Calculations with PBE+D3(BJ), run in the unnamed plane-wave code, are used here to find the biaxial strain in the (100) plane that brings the density of ZrHf3Se3S5 (Cm) to 6.225 g/cm³ within 0.010 g/cm³. Runs are possible at -1, -0.5, 0, +0.5 and +1 %, and at no other settings.

To begin with, a calculation at +0.5 % yields 6.168 g/cm³. It is well established that stretching a crystal usually lowers its density. Given that the current value is too low, 0 % is the natural next choice, and it yields 6.220 g/cm³. This lands close enough to the target of 6.225 g/cm³, and the search stops there.